**Finding the biaxial strain in the (001) plane that gives ZrTiSi2 (Pmn2_1) the wanted volume per atom**

We want to find the biaxial strain in the (001) plane at which ZrTiSi2 (Pmn2_1) has a volume per atom of 15.09 Å³, give or take 0.06 Å³. To find it, we run PET-OMAD-S in UPET. We can only run the calculation at a fixed set of settings, namely -4.5, -3, -1.5 and 0 %.

At 0 %, the first calculation comes out at 15.91 Å³.

The value so far is too high. We know that stretching a crystal usually gives it more volume, so the next setting should lie on the side that corrects this. That points to −1.5 %, which gives 15.56 Å³.

If we draw a straight line through the last two runs, it reaches the target at about −3.5 %. The nearest setting we can use is −3 %, and that gives 15.21 Å³.

That step went the right way, but not far enough, so we go further, to −4.5 %. It gives 14.89 Å³.

Neither −4.5 % nor −3 % gives a result within the tolerance of the goal, even though 15.09 Å³ lies between them and they are neighbours. The closer one is −3 %, which gives 15.21 Å³. Interpolating linearly between the two results, we would expect to reach the target at about −3.6 %.